### Picking from crystals that contain nitrogen by band gap

Target band gap: 1.87 eV, within 0.06 eV. Candidates: 8 crystals that contain nitrogen. Calculated one by one, PBE, the unnamed code.

The table lists the mean nearest-neighbour distance for each candidate. These values come from earlier calculations.

| candidate | structure | mean nearest-neighbour distance (Å) |
|---|---|---|
| SiGeSnN4 | P2_1/m | 1.817 |
| GaIn2As2N | P3m1 | 2.374 |
| Zn4SiGe3N8 | P1 | 1.873 |
| V3Zn3Ga2N2 | P-4m2 | 2.182 |
| Al2Ga3InN6 | C2/m | 2.067 |
| ZrNbCN | Pmm2 | 2.259 |
| YSc2Ga2N5 | R3m | 2.231 |
| TaW5N6 | Cm | 2.191 |

Earlier results on crystals that contain nitrogen: as the mean nearest-neighbour distance rises, the band gap mostly falls. A larger mean nearest-neighbour distance usually means a smaller band gap. This guides which candidate to try. Run 1 is YSc2Ga2N5. Its band gap comes out at 0.90 eV. Under target, so smaller mean nearest-neighbour distance next. Candidate Al2Ga3InN6, mean nearest-neighbour distance 2.067 Å. Result: 1.14 eV. This is below the target, so a crystal with a smaller mean nearest-neighbour distance is next: Zn4SiGe3N8, with 1.873 Å. It gives 1.83 eV. This is the one. We stop here.